The aim is to find the pressure at which Se2C (rutile) has a lattice parameter a of 5.4234 Å to within 0.0800 Å. Each run is an SCAN+rVV10 calculation in VASP. No settings other than 0, 1.5, 3, 4.5 and 6 GPa can be run.

At 0 GPa, the first calculation yields 5.5879 Å. The current value is too high. It is known that pressure usually shortens the lattice parameters. Accordingly, 1.5 GPa comes next and yields 5.1962 Å. The search ends without a match. The results at 0 GPa and 1.5 GPa, which are neighbours among the available settings, bracket 5.4234 Å, yet both fall outside the tolerance. 0 GPa comes closest, at 5.5879 Å. Linear interpolation puts the target near 0.6 GPa.